Screening crystals that contain germanium by band gap

The task is to find, among 17 crystals that contain germanium, a crystal whose band gap is 3.462 eV within 0.200 eV. Each candidate is calculated in turn with LDA, using ABINIT. The geometries are those obtained by relaxing each crystal with PBEsol.

The following table gives the known mean atomic mass for every candidate.

| candidate | structure | mean atomic mass (u) |
|---|---|---|
| GeSe | rock salt | 76 |
| LiGeBO4 | I-4 | 22 |
| HfGeO4 | I4_1/amd | 53 |
| W3GeO8 | Immm | 63 |
| SiGeSn2 | P3m1 | 85 |
| Si5Ge3 | P-43m | 45 |
| RbGeCl3 | P2_1/m | 53 |
| HfGeO4 | Cmmm | 53 |
| Li4Ti2SiGeO10 | P-4m2 | 21 |
| HfGeSe | P4/nmm | 110 |
| Si3GeO8 | Pmmm | 24 |
| Ti2NiPtGe2 | P-4m2 | 82 |
| GeSe | wurtzite | 76 |
| GeO2 | P6_222 | 35 |
| Si9Ge | I-4 | 33 |
| SiGeO4 | Cmmm | 27 |
| Ti4Ni3PtGe4 | P-43m | 71 |

Guide for the search: in earlier results for crystals that contain germanium, a higher mean atomic mass mostly came with a smaller band gap.

The first candidate is W3GeO8, with a band gap of 0.000 eV. This is too low, so the next candidate has a lower mean atomic mass: Li4Ti2SiGeO10, at 21 u. It gives 3.439 eV. Its value matches the target of 3.462 eV within the tolerance, so this is the crystal we were looking for.